## Looking among crystals with the rock-salt structure for a given lattice parameter a

To find a crystal with a lattice parameter a of 6.151 Å, within 0.090 Å, among 16 crystals with the rock-salt structure, we calculate the lattice parameter a of the candidates one by one, with PBE in VASP 6.6.1.

The following table shows the mean atomic mass, which is known for every candidate.

```
candidate  mean atomic mass (u)
PtGe                        134
KCl                          37
AgAs                         91
SrNb                         90
SiC                          20
CaO                          28
SnS                          75
GaMo                         83
InHg                        158
CaF                          30
SbC                          67
InTe                        121
AlN                          20
CdH                          57
SnO                          67
SiF                          24
```

For crystals with the rock-salt structure, earlier results suggest that where the mean atomic mass is higher, the lattice parameter a is mostly larger as well. That points us toward the next candidate.

The search begins with SnS, whose lattice parameter a turns out to be 5.843 Å.

The value falls short, so we go to AgAs, whose mean atomic mass of 91 u is higher. We obtain 5.444 Å.

AgAs did not behave as the rule of thumb predicts, since its result moved away from the target. So the mean atomic mass is not everything, and we continue. We are below the target, so we move to a higher mean atomic mass and take PtGe (134 u). The result is 5.213 Å.

With PtGe, the value went the wrong way despite the rule of thumb. Evidently the mean atomic mass is not the only factor, and the search goes on. Since the value is too low, we pick a candidate with a higher mean atomic mass. That is InHg, at 158 u, which yields 6.158 Å.

That matches the target of 6.151 Å, so this crystal is the one sought.